# Determination of the biaxial strain in the (001) plane required for a target density in ScGa2Mo (Pmm2)

For ScGa2Mo (Pmm2), the biaxial strain in the (001) plane required to bring the density to 7.015 g/cm³, within 0.010 g/cm³, was established by a series of PBEsol calculations with GPAW. Only the settings -1, 0, +1 and +2 % could be sampled in the calculations.

A value of 6.949 g/cm³ resulted from the initial run at 0 %. The value obtained so far was too low. Since stretching a crystal usually lowers its density, the search moved to -1 %, which gave 7.021 g/cm³. With this value, the target is reproduced within the tolerance, and the search was terminated. Exactly 7.015 g/cm³ would be reached at approximately -0.92 %, as estimated by interpolation between the runs.